# The volume per atom across crystals with the fluorite structure: finding a match

In this exercise we look among 10 crystals with the fluorite structure for one with a volume per atom of 29.03 Å³, within 0.60 Å³. The volume per atom is calculated for one candidate at a time with PBE in the unnamed plane-wave code. The mean atomic mass of every candidate is known in advance and is given in the following table.

| candidate | mean atomic mass (u) |
|---|---|
| MoS2 | 53.4 |
| TiBe2 | 22.0 |
| MoSe2 | 84.6 |
| TlSi2 | 86.9 |
| NiSi2 | 38.3 |
| MoTe2 | 117.0 |
| PtS2 | 86.4 |
| TiIn2 | 92.5 |
| CdSn2 | 116.6 |
| NaI2 | 92.3 |

Among crystals with the fluorite structure, earlier results show that the volume per atom is mostly larger when the mean atomic mass is higher, which gives us a sensible order in which to test the candidates. We start with MoS2, whose volume per atom comes out as 17.54 Å³. That falls short of the target, so we move to TiIn2, which has a higher mean atomic mass of 92.5 u. The calculation gives 24.68 Å³. A straight line through the last two results puts the target at a mean atomic mass of about 116.3 u. Of the candidates left, CdSn2 is closest, at 116.6 u. It gives 29.41 Å³. This matches the target of 29.03 Å³, so the search stops after three runs.